## Choosing the biaxial strain in the (100) plane that gives Al2GaInO6 (Cm) a wanted volume per atom

We look for the biaxial strain in the (100) plane at which Al2GaInO6 (Cm) has a volume per atom of 11.05 Å³. A deviation of up to 0.03 Å³ is accepted. The calculations use PBE in VASP 6.6.1. We can run calculations at the following settings only: -3, -1.5, 0, +1.5 and +3 %.

A first calculation at +1.5 % yields 11.32 Å³. At this point the value is too high. The relevant fact is that stretching a crystal usually gives it more volume. This points to 0 % as the next setting. The run gives 11.19 Å³. A straight line through the last two runs reaches the target at about -1.6 %. The nearest available setting is -1.5 %. It gives 11.05 Å³. The result falls inside the tolerance. The search is complete.

Here is the complete list of runs described above. They appear in the order in which they were carried out.

```
strain (%)  volume per atom (Å³)
1.5                        11.32
0                          11.19
-1.5                       11.05
```